The lattice parameter a of GaCuS2 (R-3m) should reach 3.61 Å, within 0.01 Å. The share of Ga replaced by Al needed for this is found from HSE06 calculations in the unnamed plane-wave code. Calculations are available only at the following settings: 0, 33.3, 66.7 and 100 %.

The run at 33.3 % comes first and gives 3.59 Å.

The result lies below the target, and one run cannot show which way to move. The run at 100 % gives 3.54 Å.

A linear estimate from the last two runs points to about 7 %. The closest setting available is 0 %, which gives 3.61 Å.

With this value inside the tolerance, the search is complete after three runs.